Which of 12 crystals of two elements has a minimum direct gap of 0.59 eV, within 0.10 eV? The minimum direct gap is calculated with PBE in CP2K, one candidate at a time. The table lists the mean nearest-neighbour distance of each candidate from earlier calculations.

| candidate | structure | mean nearest-neighbour distance (Å) |
|---|---|---|
| HfO2 | Pbca | 2.086 |
| SrC2 | I4/mmm | 1.767 |
| Si3Ge5 | Pm | 2.424 |
| SiGe | P-3m1 | 2.420 |
| InI | Cmcm | 3.271 |
| PtP2 | Pa-3 | 2.271 |
| FeSe2 | Pnnm | 2.382 |
| BaSe | rock salt | 3.336 |
| TiO2 | P2_1/c | 1.913 |
| ZrO2 | C2/m | 2.020 |
| TiO2 | C2/c | 1.819 |
| GaN | zinc blende | 1.978 |

Earlier results for crystals of two elements show that those with a larger mean nearest-neighbour distance mostly have a smaller minimum direct gap. This trend guided the choice of candidates.

SrC2 comes first and gives a minimum direct gap of 2.53 eV. The target lies below this value, so Si3Ge5, at a larger mean nearest-neighbour distance of 2.424 Å, is calculated next: 0.32 eV. A straight line through the last two results puts the target at a mean nearest-neighbour distance of about 2.344 Å. FeSe2 comes nearest among those left, at 2.382 Å, and gives 0.84 eV. Since the value is above the target, SiGe is chosen for its larger mean nearest-neighbour distance of 2.420 Å. Its result is 0.60 eV. This crystal meets the target of 0.59 eV, so the search stops here.